Target: a volume per atom of 14.91 Å³ for Si2GeC (P3m1), with a tolerance of 0.02 Å³. We vary the strain along [0001] under uniaxial stress and calculate each case with PBEsol in GPAW. The available runs are at -3.6, -2.4, -1.2 and 0 % only.

At -1.2 % the result is 15.04 Å³. The current value is too high, and stretching a crystal usually gives it more volume. So the next run uses -2.4 %. The result is 14.97 Å³.

From the last two runs, a straight line gives about -3.4 %. Closest available is -3.6 %, which gives 14.88 Å³. The two neighbouring settings -3.6 % and -2.4 % give results on either side of 14.91 Å³, and both are outside the tolerance. -3.6 % is the nearer of the two, with 14.88 Å³. If we connect the two results with a straight line, it meets 14.91 Å³ at about -3.2 %.